### Dependence of the minimum direct gap of BaTiO3 (P4mm) on the strain along [100] under uniaxial stress

At which strain along [100] under uniaxial stress does the minimum direct gap of BaTiO3 (P4mm) come to 3.889 eV, within 0.010 eV? I answered this with calculations using G0W0@PBE in VASP 6.6.1. The crystal structures had been relaxed with r2SCAN before these calculations. Only -2, -1, 0, +1 and +2 % can be used as settings.

A first run at 0 % results in 3.811 eV. The value is too low. Since one run alone does not indicate the direction, I tried +2 % next and obtained 3.708 eV. The change went the wrong way. Turning to the other side, at -1 %, gives 3.883 eV. That is close enough to the target of 3.889 eV, and no further runs were needed.